At which share of Hf replaced by Zr does the formation energy of Hf3TiTe8 (P2/m) come to -0.8332 eV/atom, within 0.0030 eV/atom? The question is addressed by calculations with PBE+D3(BJ), carried out in VASP. Because the runs were restricted to 0, 33.3, 66.7 and 100 %, intermediate settings are not considered here.

The search begins at 66.7 %, where the result is -0.8139 eV/atom.

With the result above the target and no direction yet known, a second run at 100 % is needed. It gives -0.8321 eV/atom.

With this value inside the tolerance, no further runs are needed.